The question is at which share of Sc replaced by Al the lattice parameter c of ScGaS3 (R3c) reaches 17.1648 Å, within 0.0300 Å. Calculations with PBE in VASP are used to answer it. The accessible settings are limited to 0, 25, 50, 75 and 100 %, and the answer is therefore confined to these values.

Starting at 75 %, the calculation yielded 16.8247 Å. The value falls short of the target, and one run alone does not indicate the direction. A second run at 25 % gave 17.1447 Å. This result falls within the accepted tolerance around the target of 17.1648 Å. No further setting was tested.